Out of 8 point defects in crystals that contain boron we seek one whose defect formation energy is 6.879 eV to within 0.200 eV, computing the defect formation energy for one candidate at a time with r2SCAN+rVV10 in the unnamed plane-wave code.

The following values of maximum shift of a host atom come from earlier calculations on the candidates.

```
candidate        crystal structure                                           defect  max. shift of a host atom (Å)
Mg6Zn2BN                    P4/mmm                      B vacancy, cell of 39 atoms                           0.14
B6PN5                         P31m                 O interstitial, cell of 37 atoms                           0.60
Sc3Al3GaIn4BN12                 P3        N vacancy (site 1 of 8), cell of 23 atoms                           0.50
BP                        P6_3/mmc                      P vacancy, cell of 47 atoms                           0.10
Mg3BN3                      P4/mmm       Mg vacancy (4-fold site), cell of 55 atoms                           0.13
InBP2                         P3m1  B-on-P antisite (3-fold site), cell of 36 atoms                           0.34
LaIr3B2                     P6/mmm                     La vacancy, cell of 35 atoms                           0.38
BN                             R3m                      N vacancy, cell of 49 atoms                           0.11
```

Earlier results for point defects in crystals that contain boron show that those with a larger maximum shift of a host atom mostly have a lower defect formation energy. This guides the choice of the next candidate.

The N vacancy in Sc3Al3GaIn4BN12 is calculated first, and its defect formation energy is 4.335 eV. The value is too low, so the search turns to a smaller maximum shift of a host atom: the B-on-P antisite in InBP2, at 0.34 Å, gives 1.890 eV. The result for the B-on-P antisite in InBP2 moved away from the target, against the rule of thumb, so the maximum shift of a host atom is not all that counts. The search continues. Since the value is too low, the next crystal should have a smaller maximum shift of a host atom. The choice is the P vacancy in BP, at 0.10 Å, and it yields 6.764 eV. With this the search is complete. This crystal meets the target of 6.879 eV within the tolerance.